I searched for the biaxial strain in the (0001) plane that gave MnGaPt (P6_3/mmc) a mean nearest-neighbour distance of 2.507 Å within 0.001 Å, calculating each setting with LDA in GPAW 26.7.0. The calculations could only be run at -2.4, -1.6, -0.8 and 0 %.

At -1.6 %, the first result was 2.500 Å. Since stretching a crystal usually moves its atoms apart and the current value was too low, the next run went to 0 %. That run gave 2.515 Å. A linear estimate from the previous two points gave about -0.85 %. I ran the nearest available setting, -0.8 %, which gave 2.507 Å. With that run inside the tolerance, the search was complete after three runs.